Among 9 indium-doped crystals that contain germanium, we look for a substitution energy of 1.12 eV within 0.07 eV, calculating one candidate after another with PBE in the unnamed plane-wave code. The table lists the distance to the site's neighbours for each candidate, taken from earlier calculations.

| candidate | crystal structure | defect | mean distance to neighbours (Å) |
|---|---|---|---|
| Zn2SiGeAs4 | I-4 | In-doped, cell of 32 atoms | 2.6200 |
| Si2Ge | Cm | In-doped, cell of 24 atoms | 2.5689 |
| Si3Ge3Sn2C2 | Cm | In-doped, cell of 30 atoms | 2.2805 |
| Cu2GeSe3 | Imm2 | In-doped, cell of 30 atoms | 2.6384 |
| CuPdSi2Ge2 | R3m | In-doped, cell of 24 atoms | 2.8495 |
| Co2Ni2Si7Ge | Fmm2 | In-doped, cell of 24 atoms | 2.5086 |
| Si2GeO6 | C2 | In-doped, cell of 36 atoms | 2.0350 |
| SiGe4Sn3 | Cm | In-doped, cell of 32 atoms | 2.6711 |
| SiGe11 | P3m1 | In-doped, cell of 48 atoms | 2.6013 |

Among indium-doped crystals that contain germanium, a larger distance to the site's neighbours has mostly gone with a lower substitution energy in earlier results, and the search uses this as a guide.

The first candidate is In-doped Si2GeO6, and its substitution energy comes out as 6.98 eV. The result exceeds the target. We move to a larger distance to the site's neighbours and take In-doped Cu2GeSe3 (2.6384 Å), which yields −0.70 eV. A linear estimate from the last two results gives a distance to the site's neighbours of about 2.4954 Å. The closest remaining candidate is In-doped Co2Ni2Si7Ge, at 2.5086 Å, which yields 1.57 eV. From the last two results, a linear estimate points to a distance to the site's neighbours of roughly 2.5343 Å. Among those left, In-doped Si2Ge is closest with 2.5689 Å. It returns 1.11 eV. With this, the crystal that was looked for is found.